### Share of Fe replaced by Mg as a control parameter for the density of FeO (rock salt)

For FeO (rock salt), the share of Fe replaced by Mg is varied until the density comes within 0.10 g/cm³ of 5.50 g/cm³, with each setting calculated in VASP 6.6.1 at the PBEsol level. Runs are possible at the following settings only: 0, 25, 50, 75 and 100 %.

The first run is made at 50 % and gives 4.90 g/cm³.

With the value too low and the direction unknown, the next run is placed at 25 %, where 5.56 g/cm³ is found.

The search therefore ends, the target of 5.50 g/cm³ having been reached within the tolerance after two runs.